This search uses r2SCAN in VASP to calculate the mean nearest-neighbour distance of 13 crystals that contain aluminium, one at a time, until one comes to 2.14 Å within 0.03 Å.

For every candidate, the mean atomic mass is known in advance, as the table shows.

| candidate | structure | mean atomic mass (u) |
|---|---|---|
| AlGaAsP | Cm | 51 |
| TiAlAu | P6_3/mmc | 91 |
| Al2GaInSb4 | P-4m2 | 91 |
| TiNbAl2Ru4 | R-3m | 75 |
| Al3GaInP5 | R3m | 42 |
| Al2Pt | I4/mcm | 83 |
| ScAl2GaO6 | Imm2 | 26 |
| Al3Cu2Ag | P2/m | 53 |
| La2AlFeSe6 | Fm-3m | 83 |
| AlSb | Pa-3 | 74 |
| Sc2AlGa3N6 | P2/m | 34 |
| BaAlSiH | P3m1 | 48 |
| ZnAlNO | Pmc2_1 | 31 |

Earlier results for crystals that contain aluminium show that those with a higher mean atomic mass mostly have a larger mean nearest-neighbour distance, which helps guide the choice. First up is La2AlFeSe6, which gives 2.66 Å. Above target. Next is Al3GaInP5, chosen for its lower mean atomic mass (42 u), and it gives 2.38 Å. The result is above the target. Moving to a lower mean atomic mass, we try ScAl2GaO6 (26 u), which gives 1.88 Å. A linear estimate from the last two results points to a mean atomic mass of about 34 u. The closest remaining candidate is Sc2AlGa3N6 (34 u), which gives 2.12 Å. This crystal fits the target, and the search ends here.